# The maximum zone-centre phonon frequency without LO shift of crystals of space group I-42d: a targeted screening

The task is to find, among 10 crystals of space group I-42d, a crystal with a maximum zone-centre phonon frequency without LO shift of 739 cm⁻¹ to within 20 cm⁻¹. Each candidate is calculated in turn with PBEsol in the unnamed code. The table below gives the known mean atomic mass of each candidate.

```
candidate  mean atomic mass (u)
MgGeN2                    31.24
MgGeP2                    39.72
AlAgS2                    49.74
Lu2SnTe                  149.06
MgHgS2                    72.25
BeCN2                     12.26
GePbAs2                  107.42
MgHgTe2                  120.02
GaCuSe2                   72.80
CdGeP2                    61.75
```

Since earlier results for crystals of space group I-42d show a higher mean atomic mass mostly accompanying a lower maximum zone-centre phonon frequency without LO shift, the search among them relied on this tendency. Starting with BeCN2, the calculated maximum zone-centre phonon frequency without LO shift is 1084 cm⁻¹. With the result too high, the search moves to CdGeP2, whose mean atomic mass of 61.75 u is higher, and obtains 378 cm⁻¹. Following a linear estimate of about 36.44 u for the mean atomic mass, we choose MgGeP2, the closest remaining candidate at 39.72 u, and obtain 380 cm⁻¹. The value falls short of the target, so the next candidate has a lower mean atomic mass. This is MgGeN2, with 31.24 u, and it gives 736 cm⁻¹. This crystal therefore meets the target of 739 cm⁻¹, which completes the search after four runs.